# Screening crystals of space group P6/mmm that contain sulfur for a given density

Using PBE in the unnamed code, we calculate the density of 12 crystals of space group P6/mmm that contain sulfur one by one until a value of 3.205 g/cm³, within 0.200 g/cm³, is found. The candidates and their known mean atomic mass are as follows.

| candidate | mean atomic mass (u) |
|---|---|
| Cd4S | 96.34 |
| Mo2S | 74.65 |
| CdS5 | 45.45 |
| Ge3Te2S | 84.19 |
| ScS4 | 34.64 |
| Ti2SnS | 61.63 |
| MgS5 | 30.77 |
| Mg3CdS2 | 41.57 |
| TiInS3 | 51.77 |
| Au2TeS3 | 102.95 |
| Zn2BeTeS2 | 55.25 |
| Ga2PdS3 | 57.01 |

For crystals of space group P6/mmm that contain sulfur, earlier results indicate that the density is mostly higher where the mean atomic mass is higher. This trend guides the search.

1. ScS4 is calculated first and gives a density of 2.701 g/cm³.
2. The value is too low. We therefore turn to Mg3CdS2, whose mean atomic mass is higher at 41.57 u, and obtain 1.808 g/cm³.
3. The result for Mg3CdS2 does not follow the expected trend and moves away from the target. The mean atomic mass is therefore not the sole influence, and further candidates are calculated. Being below the target, the result calls for a higher mean atomic mass. The next candidate, Ga2PdS3 at 57.01 u, gives 3.221 g/cm³.

It is the crystal that was looked for, and the search ends here.